At which biaxial strain in the (001) plane does the volume per atom of SrSbP (P4/nmm) reach 30.32 Å³, within 0.06 Å³? Calculations with r2SCAN in VASP 6.6.1 answer this. Runs can only be done at 0, +0.8, +1.6 and +2.4 %. Nothing in between is available.

We start at 0 % and obtain 29.06 Å³. The value so far is too low. Since stretching a crystal usually gives it more volume, the next run moves to +1.6 %, which gives 29.92 Å³.

Joining the last two results by a straight line gives about +2.34 % for the target. At +2.4 %, the nearest setting, the result is 30.34 Å³. This meets the tolerance, which ends the search after three runs.